The question is at which strain along [0001] under uniaxial stress the transverse strain of CdAg3 (P6_3/mmc) reaches 0.5 %, within 0.1 %. I answered it with PBE calculations in SIESTA 5.4.2. The calculations can only be done at -1.5, -0.75, +0.75 and +1.5 %. Any answer has to come from that set.

The first run, at +0.75 %, gives −0.2 %. The current value is too low, and a crystal that is stretched in one direction usually shrinks across it. That makes −0.75 % the sensible next step. It gave 0.2 %. From the last two runs, a linear estimate gives about −1.87 %. The next run is at −1.5 %, the closest setting available, and it gives 0.5 %. That sits within the tolerance of the target, so no further runs are needed. Total: three runs.